**Adjusting the strain along a shortest lattice vector under uniaxial stress to obtain a chosen band gap for B2PN (single layer)**

To find the strain along a shortest lattice vector under uniaxial stress at which B2PN (single layer) has a band gap of 2.65 eV, within 0.02 eV, a series of HSE06 calculations was run in VASP. The crystal structures used here had been relaxed beforehand with PBE. Only the settings -1.6, -0.8, 0, +0.8 and +1.6 % were available for the runs.

The search begins at 0 %, with a result of 2.78 eV.

To learn which way the value moves, a second run is made at −1.6 %, since the result so far is too high. This run gives 2.51 eV.

According to a straight line through the previous two runs, the target lies at about −0.77 %. At −0.8 %, the setting closest to this, the calculation gives 2.65 eV.

Since this falls within the tolerance, the search is finished.